# Finding a crystal with a set mean nearest-neighbour distance among crystals that contain selenium

Goal: find among 10 crystals that contain selenium a crystal whose mean nearest-neighbour distance is 2.6486 Å, within 0.0090 Å. Each candidate was calculated separately with r2SCAN+D3(BJ) in GPAW.

For each candidate, the mean atomic mass was known beforehand:

\begin{tabular}{lrr}
\hline
candidate & structure & mean atomic mass (u) \\
\hline
WTeSe & Pm & 130 \\
Mo2Se3S & P3m1 & 77 \\
Sn2Se3S & P2/m & 84 \\
MgCdSe2 & P3m1 & 74 \\
Hg2TeSe & P3m1 & 152 \\
PtSnSe3S & P3m1 & 97 \\
Sn2Se3S & Pc & 84 \\
W3MoSeS7 & Pm & 79 \\
HfSn3Se8 & P-3m1 & 97 \\
Zr2TeSe3 & P3m1 & 91 \\
\hline
\end{tabular}

For crystals that contain selenium, earlier results indicated that the mean nearest-neighbour distance is mostly larger where the mean atomic mass is higher. The choice was guided by this.

We started with MgCdSe2, which gave 2.5842 Å. Since the result was too low, we chose Zr2TeSe3, with a higher mean atomic mass (91 u). Its result was 2.7385 Å. A straight line through the last two results put the target at a mean atomic mass of about 81 u. The nearest remaining candidate was W3MoSeS7 (79 u), which gave 2.4113 Å. The value was below the target. We moved to a higher mean atomic mass and took Sn2Se3S (P2/m) (84 u), which gave 2.6470 Å. This crystal met 2.6486 Å, which ended the search after four runs.